I went looking among 11 crystals that contain aluminium for one with a minimum direct gap of 3.14 eV (tolerance 0.10 eV), running VASP with SCAN on one candidate after another. All structures had been relaxed with PBE+D3(BJ) first, and I used them as they were. The table below gives the mean atomic mass of each candidate, known before the search.

```
candidate,structure,mean atomic mass (u)
AlAsSe2S2,P-4,54.0
AlB2N3,Amm2,15.1
K2Al2Se3S,P3m1,50.1
Al2Tl2Se3S,P3m1,91.5
MgAl2Se2S2,R-3m,42.9
Al4Te2SeS,P3m1,59.3
AlB7N8,Imm2,13.4
Na2Al2Se3S,P3m1,46.1
Al2PN,P-6m2,24.7
Al2SeS,R3m,41.2
AlB3N4,P-6m2,14.4
```

Among crystals that contain aluminium, a higher mean atomic mass has mostly gone with a smaller minimum direct gap in earlier results. I let that steer which candidate to try.

I began with Al2PN and found a minimum direct gap of 0.98 eV.

As the last result was too low, the search moved to a lower mean atomic mass and took AlB7N8 (13.4 u), giving 3.13 eV.

So this is the crystal I was looking for, and I stopped after two runs.